## Share of O replaced by Se as a means to set the density of Na2O (antifluorite)

PET-OMAD-S calculations with UPET 0.3.1 locate the share of O replaced by Se giving Na2O (antifluorite) a density of 2.42 g/cm³ (tolerance 0.01 g/cm³). Calculations are available only at 0, 25, 75 and 100 %.

Starting at 25 % gives 2.52 g/cm³.

Too high, but the trend is not yet known. A second run at 0 % yields 2.42 g/cm³. With 2.42 g/cm³, the run at 0 % meets the target. The search took two runs.